Ionisation energy of GaAlAs2 (P3m1) as a function of thickness of a film with (11-20) faces, and where it meets the target

We want to know at which thickness of a film with (11-20) faces the ionisation energy of GaAlAs2 (P3m1) comes to 5.761 eV, give or take 0.020 eV. The calculations were done with HSE06@PBE in GPAW 26.7.0. These values were computed on structures that had already been relaxed with PBE. I should say that runs are possible at 4, 6.1, 8.1 and 10.1 Å and at nothing in between.

The first run was at 4 Å, with a result of 6.038 eV. Next comes 8.1 Å, with a result of 5.710 eV. The reason for this choice is that the first run, at an end of the available settings, gave a value that was too high, which leaves only one side open. The target lies between the results at 4 Å and 8.1 Å, so the next run was at 6.1 Å, in between. It gave 5.771 eV. That meets the target within the tolerance, so there was no need to go further. In all, the search used three runs.

The table below lists every run from the steps above, in the order they were done.

```
thickness (Å)  ionisation energy (eV)
4                               6.038
8.1                             5.710
6.1                             5.771
```